Target: a volume per atom of 18.28 Å³, within 0.60 Å³, among 16 crystals that contain selenium. Candidates are calculated sequentially with r2SCAN in the unnamed plane-wave code.

Each candidate's mean atomic mass has already been determined and is shown in the following table.

\begin{tabular}{lrr}
\hline
candidate & structure & mean atomic mass (u) \\
\hline
Pb5Te3Se2 & R-3m & 158 \\
RuPSe & P2\_1/c & 70 \\
AlTlCu2SeS3 & P1 & 67 \\
Pb4Se5S3 & Cm & 110 \\
Mg2ZnCdSe4 & P4/mmm & 68 \\
TeSe3 & R-3c & 91 \\
TaCu3SeS3 & R3m & 68 \\
GaInSe2 & P4/mmm & 86 \\
Li2Se & antifluorite & 31 \\
BaHgSe2 & R-3m & 124 \\
TiSe & NiAs type & 63 \\
In2AgAsSe2 & I-4m2 & 95 \\
Pb2TeSe & Pmmn & 155 \\
Zn3Cd8HgSe10S2 & P1 & 90 \\
ZnCd3HgSe5 & Cm & 100 \\
Cd3TeSeS & P3m1 & 96 \\
\hline
\end{tabular}

Among crystals that contain selenium, a higher mean atomic mass has mostly gone with a larger volume per atom in earlier results. The search uses this to decide which candidate to try. First, BaHgSe2 is calculated, giving 44.08 Å³. Too high. The next choice is Li2Se, whose mean atomic mass of 31 u is lower, and it yields 17.87 Å³. This is the crystal the search was looking for, so it ends here.